The question here is which of 11 crystals that contain molybdenum has a degree of spin polarisation near the Fermi level of 102.7 %, within 4.0 %. The degree of spin polarisation near the Fermi level is calculated with PBE in FLEUR, one candidate at a time. The mean atomic mass of each candidate is already known and is listed below.

<table>
<tr><th>candidate</th><th>mean atomic mass (u)</th></tr>
<tr><td>Fe3Mo3GeSn (Pm)</td><td>81</td></tr>
<tr><td>TiAlCoMo (F-43m)</td><td>57</td></tr>
<tr><td>MnMoN (I-4m2)</td><td>55</td></tr>
<tr><td>CoMoGe (P-62m)</td><td>76</td></tr>
<tr><td>Co6WMo (P4/mmm)</td><td>79</td></tr>
<tr><td>La2MgMoO6 (R-3)</td><td>49</td></tr>
<tr><td>FeMo2 (Fmmm)</td><td>83</td></tr>
<tr><td>MnMo (R-3m)</td><td>75</td></tr>
<tr><td>CrMoN2 (R-3m)</td><td>44</td></tr>
<tr><td>AlCo6Mo (P-6m2)</td><td>60</td></tr>
<tr><td>Ba2FeMoO6 (Fm-3m)</td><td>52</td></tr>
</table>

In earlier results for crystals that contain molybdenum, the ones with a higher mean atomic mass were mostly the ones whose degree of spin polarisation near the Fermi level was lower, and that guided the order of the search.

The first candidate was CoMoGe, with a degree of spin polarisation near the Fermi level of 17.6 %.

The value is too low, so the next choice was La2MgMoO6, whose mean atomic mass is lower at 49 u. It came out at 100.0 %.

That matches the target of 102.7 % within the tolerance, so this is the crystal I was looking for. It took two runs to find it.